Using the strain along [010] under uniaxial stress to reach a target transverse strain for SiO2 (Ima2)

Here we want to know what strain along [010] under uniaxial stress brings the transverse strain of SiO2 (Ima2) to −0.19 %, within a tolerance of 0.03 %. Each step is a calculation with PBEsol using VASP. In this tutorial, the only settings we can run are -1, -0.5, +0.5 and +1 %.

Starting at −0.5 %, the result is 0.20 %.

So far the value is too high. Since a crystal that is stretched in one direction usually shrinks across it, the next setting should lie on the side this points to, so we try +1 %. It gives −0.33 %.

Next, we draw a straight line through the last two points. It meets the target near +0.60 %, so we run at +0.5 %, the closest setting, and get −0.17 %.

Here the result matches the target of −0.19 % within the tolerance, and the search ends.